For WMo3N4 (P-3m1), the question is which biaxial strain in the (0001) plane brings the mean nearest-neighbour distance to 2.1697 Å within 0.0020 Å. Calculations with PBE in the unnamed code were used to find out. Only a fixed set of settings was available for the calculations, namely -2, -1, 0, +1 and +2 %, so the answer has to be one of these.

Starting at +1 % gives a value of 2.1768 Å. It is known that stretching a crystal usually moves its atoms apart. As the result up to this point was too high, this pointed towards 0 %, which gave 2.1690 Å. Since this is within the tolerance, the search stopped at this point, having taken two runs. If the runs are interpolated, a value of exactly 2.1697 Å would occur at roughly +0.09 %.